# Search over shear strain between [110] and [001] for a chosen minimum direct gap of Sr3CaSe4 (Pm-3m)

This entry records a search over shear strain between [110] and [001] for Sr3CaSe4 (Pm-3m). The target is a minimum direct gap of 2.086 eV, within 0.004 eV, and each run is an LDA calculation in SIESTA. The available runs cover 0, +1.12, +2.25 and +3.38 % and nothing in between.

Starting at 0 %, I obtain 2.142 eV.
My first run used a setting at one end of the available range, and the value came out too high. That left only the settings on one side. I ran +1.12 % next, and it gave 2.114 eV.
A straight line through the last two runs reaches the target at about +2.2 %. The nearest setting available is +2.25 %, which gives 2.084 eV.
That is within the tolerance, so I ended the search here after three runs.